CdCu2SnSe4 (I-42m): setting the volume per atom by strain along [100] under uniaxial stress

Sought here is the strain along [100] under uniaxial stress that gives CdCu2SnSe4 (I-42m) a volume per atom of 24.545 Å³ within 0.007 Å³. The values come from r2SCAN in GPAW. Runs are possible only at -3, -2, -1 and 0 %.

Starting at 0 % yields 24.591 Å³. So far the result is too high. Because stretching a crystal usually gives it more volume, the search turns to −2 %. The run there gives 24.498 Å³. Drawing a straight line through the last two points puts the target near −1.0 %, so −1 % comes next and gives 24.546 Å³. This falls within the tolerance, so the search for 24.545 Å³ ends with three runs.